There are 11 crystals of three elements to choose from. We want one with a Debye temperature of 270.9 K, give or take 10.0 K. Each candidate is calculated in turn with SOGGA in VASP. The mean atomic mass of every candidate is already known. The table lists it.

```
candidate,structure,mean atomic mass (u)
AgSi2P3,Cm,42.8
AgInTe2,I-42d,119.5
MgBe3Se4,P-43m,45.9
Ti2Co3Ir3,R-3m,106.1
Hg2SeS,Cm,128.1
CaCuBi,P6_3mc,104.2
InAgSe2,I-42d,95.2
LaLuO3,P-6m2,72.4
YAl3O6,R3,26.6
CuSi2P3,Imm2,35.4
CaCuBi,half-Heusler,104.2
```

Earlier results give a useful hint, at least for crystals of three elements. The mean atomic masses and Debye temperatures mostly move in opposite directions. So a candidate with a higher mean atomic mass likely has a lower Debye temperature. AgSi2P3 comes first. It gives 407.0 K. To bring the value down, we need a higher mean atomic mass. LaLuO3 has 72.4 u and gives 315.1 K. A straight line through the last two results puts the target at a mean atomic mass of about 86.6 u. Of the crystals left, InAgSe2 comes closest, at 95.2 u. It gives 173.0 K. So the search comes up empty. The wanted mean atomic mass should sit between 72.4 u and 95.2 u. That follows from the results so far and from the rule that guided the search. But none of the remaining candidates lies in that range. The closest was LaLuO3, with 315.1 K.